# A target mean nearest-neighbour distance among crystals of four elements

This entry looks for a mean nearest-neighbour distance of 2.65 Å, to within 0.03 Å, among 14 crystals of four elements, calculating one candidate at a time with PBEsol in VASP. The mean atomic mass of each candidate is already known and is listed below.

```
candidate    structure  mean atomic mass (u)
AlGa4Sb4As          Cm                    87
BaSr3Cu4O8          Cm                    49
VZnCrO4           Imma                    33
Ba2AgClO2         R-3m                    75
AlGa4As3N2         R3m                    56
ZrNb3Si2Ge2       Pmm2                    71
Lu2VAsO8         I-4m2                    50
GaCd2AgO4         P2/m                    58
YNbSeN2          P-6m2                    58
MnAlFeAu         F-43m                    84
AlGaIn2O4        P-3m1                    49
Ba3RuSn2O9       P-3m1                    60
Zn2CdTeSe2        Imm2                    88
TaNb3Si3Ge          Pm                    77
```

Within crystals of four elements, earlier results mostly pair a higher mean atomic mass with a larger mean nearest-neighbour distance. The selection follows this.

A first calculation on TaNb3Si3Ge returns 2.59 Å. With the value too low, MnAlFeAu comes next for its higher mean atomic mass of 84 u, and it gives 2.59 Å. The result lies below the target, so the search moves to a higher mean atomic mass. AlGa4Sb4As, at 87 u, gives 2.58 Å. AlGa4Sb4As moves the value away from the target, contrary to the rule of thumb. The mean atomic mass alone does not decide the outcome, so the search continues. With the value too low, Zn2CdTeSe2 comes next for its higher mean atomic mass of 88 u, and it gives 2.67 Å. This is the crystal we were looking for, so the search stops here.